## C (Fmmm): finding the strain along [100] under uniaxial stress that gives the wanted volume per atom

I want to know at which strain along [100] under uniaxial stress the volume per atom of C (Fmmm) reaches 8.857 Å³, within 0.010 Å³. I answer this with rev-vdW-DF2 calculations in VASP. The available runs cover -1, 0, +1 and +2 % and nothing in between.

I start at 0 % and get 8.785 Å³. With the value too low, I used what is known from physics: stretching a crystal usually gives it more volume. That pointed me to +2 %, and the run gave 8.932 Å³.

The linear estimate from the last two points is +1.0 %. I take +1 % as the nearest available setting. It gives 8.859 Å³. That is within the tolerance, so I ended the search here after three runs.

The table below gives every run, in the order in which I ran them.

| strain (%) | volume per atom (Å³) |
|---|---|
| 0 | 8.785 |
| 2 | 8.932 |
| 1 | 8.859 |